To identify, among 15 crystals that contain aluminium, a crystal with a Debye temperature of 298.59 K to within 10.00 K, PET-OMat-S calculations in UPET 0.3.1 are carried out for one candidate after another. The mean atomic mass is already known for every candidate and is listed in the following table.

\begin{tabular}{lr}
\hline
candidate & mean atomic mass (u) \\
\hline
AlGa2In2P5 (R3m) & 55.1 \\
TiTaAlMo (F-43m) & 87.9 \\
AlPd3 (I4/mcm) & 86.6 \\
Al3SbAsP (Imm2) & 51.4 \\
AlGaBiP (P1) & 84.2 \\
Ti2NbAl12Mo (P4/mmm) & 38.0 \\
AlGa2As2N (Imm2) & 55.0 \\
Ti2AlN3 (C2/m) & 27.5 \\
AlInSbAs (Pmm2) & 84.6 \\
AlIn3Pd2 (Cmmm) & 97.4 \\
Al2Ga3Sb3N2 (Cm) & 65.6 \\
AlGa2AsP2 (P3m1) & 50.5 \\
AlGa2In3N6 (Cm) & 49.6 \\
Al3Cu2Ag (C2) & 52.7 \\
Al4Ir2Ru2Mo (P3m1) & 87.8 \\
\hline
\end{tabular}

Earlier results for crystals that contain aluminium show that those with a higher mean atomic mass mostly have a lower Debye temperature, and this guides the choice of candidate.

The calculation for TiTaAlMo, the first candidate, yields 282.29 K. The value lies below the target, and AlPd3, whose mean atomic mass of 86.6 u is lower, is tried next. The result is 294.72 K. The target of 298.59 K is matched to within the tolerance, and the search among the crystals stops here.